We ask at which biaxial strain in the (0001) plane the volume per atom of TaSiC2 (P3m1) reaches 12.17 Å³, within 0.03 Å³, and answer with r2SCAN calculations in VASP. The answer has to come from a fixed set of settings, because runs are possible only at -1.6, -0.8, 0, +0.8 and +1.6 %.

A first calculation at 0 % gives 12.29 Å³. The value so far is too high. Since stretching a crystal usually gives it more volume, we move to -1.6 %, which gives 12.02 Å³.

The last two runs, joined by a straight line, put the target at about -0.71 %. We take -0.8 % as the nearest setting and find 12.15 Å³. That value lies close enough to the target, 12.17 Å³, and we stop after three runs.